# Setting the volume per atom of SiO2 (P3_121) through the biaxial strain in the (0001) plane

The goal is a volume per atom of 13.2 Å³ for SiO2 (P3_121), within 0.1 Å³. We look for the biaxial strain in the (0001) plane that gives it. The runs use PBE in GPAW. Nothing between the listed points is computed. The available settings are -0.75, 0, +0.75 and +1.5 %.

The search begins at +1.5 %, which gives 13.8 Å³.
Right now we are too high. From physics, stretching a crystal usually gives it more volume. So the next run should use +0.75 %. That run gives 13.6 Å³.
Use the last two points for a linear estimate. That gives about -0.75 %. The available setting nearest to it is -0.75 %, with 13.2 Å³.
This meets the target 13.2 Å³ within the tolerance. No more runs are needed.

This table puts every run from the text in one place. It keeps the order in which they ran.

| strain (%) | volume per atom (Å³) |
|---|---|
| 1.5 | 13.8 |
| 0.75 | 13.6 |
| -0.75 | 13.2 |